Question: which of 16 crystals that contain caesium reaches a band gap of 1.691 eV, within 0.300 eV? I compute candidates one by one using PBE in FLEUR MaX-R8.1. The geometries come from an earlier relaxation with PBEsol.

Each candidate's mean atomic mass is known in advance. The table gives it.

| candidate | mean atomic mass (u) |
|---|---|
| CsAgPb2I6 (P4/mmm) | 141.7 |
| CsPbF3 (cubic perovskite) | 79.4 |
| Cs2NaYBr6 (Fm-3m) | 85.7 |
| CsRbGe2Cl6 (P4/mmm) | 57.6 |
| CsCu2Br3 (Cmcm) | 83.3 |
| Cs3CuO (P6_3/mmc) | 95.7 |
| Cs2LiMoF6 (Fm-3m) | 48.3 |
| CsCaF3 (cubic perovskite) | 46.0 |
| CsSnBr3 (cubic perovskite) | 98.3 |
| Cs3Bi (Fm-3m) | 151.9 |
| CsHfBr3 (P6_3/mmc) | 110.2 |
| CsMgF3 (cubic perovskite) | 42.8 |
| CsRbSnCl6 (F-43m) | 61.1 |
| Cs2NaYF6 (Fm-3m) | 49.2 |
| CsInO2 (P6_3/mmc) | 69.9 |
| CsRbI2 (P-3m1) | 118.0 |

For crystals that contain caesium, earlier results show mean atomic mass and band gap mostly moving in opposite directions: a higher mean atomic mass usually means a smaller band gap. I pick candidates accordingly.

Starting with CsInO2, I obtain 2.208 eV. That is too high, so I turn to a crystal with a higher mean atomic mass: CsPbF3, at 79.4 u. It gives 2.718 eV. The run for CsPbF3 goes against the tendency. Other factors besides the mean atomic mass matter. As the value exceeded the target, Cs3CuO, whose mean atomic mass is higher at 95.7 u, was calculated next and gave 1.592 eV. This crystal meets the target, which ends the search after three runs.